The aim is to find the pressure at which the lattice parameter a of GaCu6Sb (Pmm2) reaches 4.10 Å, within 0.01 Å. This is determined from LDA calculations in CP2K 2026.2. The available settings are limited to 0, 5, 10 and 15 GPa.

A first run at 15 GPa yields 4.07 Å. So far the result is too low. It is known that pressure usually shortens the lattice parameters. This points to 10 GPa as the next setting, and it gives 4.10 Å. The value falls inside the tolerance, which ends the search.